# Searching films that contain boron for a target net spin moment per atom

This search looks for a net spin moment per atom of 0.7 μB, within 0.1 μB, among 9 films that contain boron. Each candidate is calculated in turn with r2SCAN in the unnamed plane-wave code. The crystal structures were relaxed beforehand with PBE.

Earlier calculations give the density of states near the Fermi level of each candidate, as listed below.

```
candidate      crystal structure                    film  DOS within 0.2 eV of the Fermi level (states/eV per atom)
Ti3BSe2(001)                   –   9 Å, B at the surface                                                       0.51
FeCo3B2(110)                Fmm2                   7.3 Å                                                       0.53
MnFeB8(110)                 P2/m                   5.0 Å                                                       0.14
TiFeB2(100)               Pmn2_1                   4.5 Å                                                       0.51
Mn2WB4(010)                 Immm                   6.2 Å                                                       0.31
Mn2Fe3B5(010)                  –  7 Å, Mn at the surface                                                       0.43
Fe3CoB2(110)                Fmm2                   3.6 Å                                                       0.60
FeB(010)                    Pnma                   8.8 Å                                                       0.53
Fe3Co2B5(010)                  –  7 Å, Co at the surface                                                       0.48
```

Among films that contain boron, those with a higher density of states near the Fermi level mostly have a larger net spin moment per atom, according to earlier results. The search uses this trend. We start with Mn2Fe3B5(010), which gives 1.1 μB. The result is too high. We therefore pick a crystal with a lower density of states near the Fermi level: Mn2WB4(010), at 0.31 states/eV per atom. It gives 0.7 μB. With this result inside the tolerance, the search identifies this crystal and stops.